The search described here concerns the strain along [0001] under uniaxial stress at which the transverse strain of Mg5Co9P7 (P-6) attains -0.30 %, allowing a deviation of 0.06 %. It relies on calculations with PBEsol, run in VASP. The set of permitted settings comprises -2, -1, +1 and +2 % and nothing beyond these.

A first calculation is carried out at +2 % and returns -0.58 %. It is known that a crystal that is stretched in one direction usually shrinks across it. As the value at this stage is too low, the search proceeds to -1 %, which gives 0.32 %.

The last two runs, joined by a straight line, indicate the target at roughly +1.1 %. The closest setting that can be used is +1 %, where the result is -0.28 %. The value falls within the accepted tolerance, which brings the search to an end after three runs.